The task is to pick from 10 crystals of space group Cm the one whose minimum optical phonon frequency comes within 4.0 cm⁻¹ of 67.6 cm⁻¹. Calculations with PET-OMat-S in UPET 0.3.1 are run for one candidate at a time.

The bulk modulus of every candidate is already known from earlier calculations, and the values are collected in the following table.

| candidate | bulk modulus (GPa) |
|---|---|
| Hf6CoNi3Si6 | 166 |
| KScAl2Au2 | 45 |
| TaNb3Bi2As2 | 131 |
| Nb4VC2N3 | 265 |
| BiAsSe4 | 29 |
| Al6PN5 | 156 |
| Ta2NbPO10 | 129 |
| Al2Ga2PN3 | 131 |
| AlGa5Bi6 | 36 |
| ZrNb3C2 | 178 |

Earlier results for crystals of space group Cm show that those with a higher bulk modulus mostly have a higher minimum optical phonon frequency, and we use this to guide the choice among the candidates.

1. The first candidate is Al6PN5, and its minimum optical phonon frequency comes out as 136.4 cm⁻¹.
2. Since the result is too high, we choose AlGa5Bi6, whose bulk modulus of 36 GPa is lower. The calculation gives 27.0 cm⁻¹.
3. This is too low, so we turn to a crystal with a higher bulk modulus: Ta2NbPO10, whose bulk modulus is 129 GPa. It gives 66.0 cm⁻¹.

This crystal is therefore the one we were looking for.